A wanted band gap among crystals that contain tin

Which of 11 crystals that contain tin has a band gap of 1.7 eV, within 0.1 eV? The band gap is calculated with PBE in CP2K, one candidate at a time. Structural relaxation was done first, with PBEsol, and the calculations here were run on the resulting structures. The table below gives the known mean atomic mass of each candidate.

| candidate | structure | mean atomic mass (u) |
|---|---|---|
| In2GeSnO7 | Cm | 48.5 |
| Sn4TeSeS2 | Pm | 93.2 |
| SnPbSeS | P3m1 | 109.2 |
| SiSn6O8 | P6_3mc | 57.9 |
| HfSnS4 | P-4m2 | 70.9 |
| Si3Sn13 | P3m1 | 101.7 |
| SrSnBi2O6 | Fm-3m | 72.0 |
| BaSnP2O8 | P-3m1 | 37.2 |
| Zr2HfSnO8 | Amm2 | 50.6 |
| HfSi2Ge4SnO16 | C2/m | 37.5 |
| Sn2Pb4P2O13 | Imm2 | 63.6 |

Among crystals that contain tin, a higher mean atomic mass has mostly gone with a smaller band gap in earlier results. The search uses this to pick candidates.

For HfSi2Ge4SnO16, the first candidate, the result is 2.0 eV.

The result is too high. We move to a crystal with a higher mean atomic mass, In2GeSnO7 (48.5 u), which gives 1.6 eV.

So this crystal meets the target 1.7 eV, and no further candidates need to be checked.